# Locating, among crystals of space group R-3, a crystal of given volume per atom

Among 11 crystals of space group R-3, I looked for one with a volume per atom of 10.0 Å³ within 0.9 Å³, calculating the volume per atom with PBEsol in VASP for one candidate at a time. The mean atomic mass of each candidate is already known and is listed in the table below.

| candidate | mean atomic mass (u) |
|---|---|
| LiAsCl6 | 36.8 |
| Li2SbAsO6 | 30.7 |
| TiZnI6 | 109.3 |
| FeNi3S8 | 40.7 |
| TiCrO3 | 29.6 |
| Li2NbBiO6 | 41.2 |
| La2ZnSnO6 | 55.8 |
| MgTiSe3 | 61.8 |
| Li2MoGeSe6 | 65.6 |
| SnPb6Te7 | 161.1 |
| AgBiO3 | 73.0 |

The choice of candidates was guided by earlier results for crystals of space group R-3, in which a higher mean atomic mass was mostly accompanied by a larger volume per atom. I started the search with FeNi3S8, whose volume per atom came out as 13.7 Å³. With the result too high, I selected Li2SbAsO6, which has a lower mean atomic mass of 30.7 u. It yielded 10.6 Å³. This matches the target of 10.0 Å³ within the tolerance, so the search ended here after two runs.